## Finding the biaxial strain in the (001) plane that gives Fe2CoPd (P4/mmm) a target density

At which biaxial strain in the (001) plane does the density of Fe2CoPd (P4/mmm) reach 9.14 g/cm³, within 0.01 g/cm³? I answer this with PET-OMat-S calculations in UPET 0.3.1. The available settings are -3.6, -2.4, -1.2 and 0 %, and I have no runs between them.

The run at 0 % comes first and gives 9.07 g/cm³. So far the result is too low, and stretching a crystal usually lowers its density. I therefore tried −1.2 % next and got 9.14 g/cm³. This falls within the tolerance, so I ended the search.